The question here is at which biaxial strain in the (110) plane the strain normal to the plane of ScAlN2 (P4/mmm) reaches -0.5 %, within 0.1 %. We answer it with PBE calculations in Quantum ESPRESSO. Only a fixed set of settings is available for runs, namely -1.6, -0.8, +0.8 and +1.6 %.

Starting at -0.8 %, we get 0.5 %. Running +1.6 % next gives -1.0 %. The choice of side comes from the fact that a crystal that is stretched in a plane usually gets thinner across it, and the value before it was too high. From a straight line through the last two points, the target should be at roughly +0.80 %. At +0.8 %, the nearest setting, we get -0.5 %. The target of -0.5 % is met within the tolerance, and the search ends here.